The question here is at which share of Bi replaced by P the mean nearest-neighbour distance of VBiC2 (single layer) reaches 1.8760 Å, within 0.0070 Å, and we answer it with PBEsol calculations in VASP. The calculations can only be carried out at 0, 33.3, 66.7 and 100 %, so the answer has to come from among these settings.

The search begins at 0 %, where the value is 2.0141 Å. Since the extreme setting we began with gave a value that was too high, the search could only proceed in one direction. Running 33.3 % next gave 1.9405 Å. A linear estimate based on the last two runs suggests about 62 %, so the next run is at 66.7 %, which comes out at 1.8996 Å. Fitting a straight line through the two most recent results gives about 86 %, and the nearest setting, 100 %, yields 1.8724 Å. This meets the tolerance, and the search is finished.

For reference, all of these runs are collected here in the order in which they were made.

<table>
<tr><th>share replaced (%)</th><th>mean nearest-neighbour distance (Å)</th></tr>
<tr><td>0</td><td>2.0141</td></tr>
<tr><td>33.3</td><td>1.9405</td></tr>
<tr><td>66.7</td><td>1.8996</td></tr>
<tr><td>100</td><td>1.8724</td></tr>
</table>